The question considered here is which biaxial strain in the (0001) plane gives NbWSeS3 (P3m1) an in-plane stress of -5.67 GPa, to within 0.50 GPa. It is answered with PBE+D3(BJ) calculations carried out in GPAW. The set of settings at which calculations were possible is limited to -2, -1, +1 and +2 %.

A first run is made at -1 %, giving -2.61 GPa. Given that the present result is too high, and given that more stretching needs more tensile stress, the appropriate next setting is -2 %. It gives -5.36 GPa. This value meets the target of -5.67 GPa within the tolerance, so no further runs are required.